Our task is to find the biaxial strain in the (0001) plane that brings the volume per atom of Zn4CdS5 (P3m1) to 20.8 Å³, within 0.1 Å³. Each trial is a calculation with PBEsol, run in VASP. The available settings are limited to -2, -1, 0, +1 and +2 %. Other settings cannot be computed.

At -2 %, the starting point, the value comes out as 19.7 Å³. Here the result is too low. Since stretching a crystal usually gives it more volume, we can tell where to look rather than guess. The next run uses -1 %, and it yields 20.0 Å³. Following the straight line through the last two runs leads to about +1.7 %. So the next run is at +2 %, which yields 20.8 Å³. We are now within the tolerance, and the search is complete.

Here are all the runs from this text, set out in order. The first row is the first run made.

```
strain (%),volume per atom (Å³)
-2,19.7
-1,20.0
2,20.8
```